Which of 10 crystals of space group I4/mmm has a shear modulus of 21.90 GPa, to within 3.00 GPa? To answer this, the shear modulus is calculated with MACE-MPA-0 in MACE for one candidate at a time.

The volume per atom of each candidate is known from earlier calculations and is listed below.

| candidate | volume per atom (Å³) |
|---|---|
| AgW4 | 16.362 |
| Sc2GaInN4 | 11.510 |
| Sn5Te4Se | 31.729 |
| VSi2 | 12.675 |
| HfGa2Co2 | 14.667 |
| FeNi4Pt3 | 13.087 |
| HfV2Co2 | 14.358 |
| Ba2Ti2S5O | 21.016 |
| HfTi2CN2 | 10.576 |
| Co4Ni3 | 10.934 |

The choice is guided by a trend in earlier results for crystals of space group I4/mmm: those with a larger volume per atom mostly show a lower shear modulus.

HfV2Co2 is calculated first and gives 35.48 GPa.

Since the value exceeds the target, the next candidate should have a larger volume per atom. The choice falls on AgW4 (16.362 Å³), which gives 79.66 GPa.

The outcome for AgW4 runs against the guiding tendency and takes the value further from the target. The volume per atom is therefore an imperfect guide, and the search goes on. Being too high, this value points to a crystal with a larger volume per atom. Ba2Ti2S5O, with 21.016 Å³, is calculated next and gives 43.05 GPa.

The result lies above the target. A candidate with a larger volume per atom is therefore selected, namely Sn5Te4Se, at 31.729 Å³, and its calculation yields 19.98 GPa.

With this value, the crystal meets the target of 21.90 GPa and the search is complete after four runs.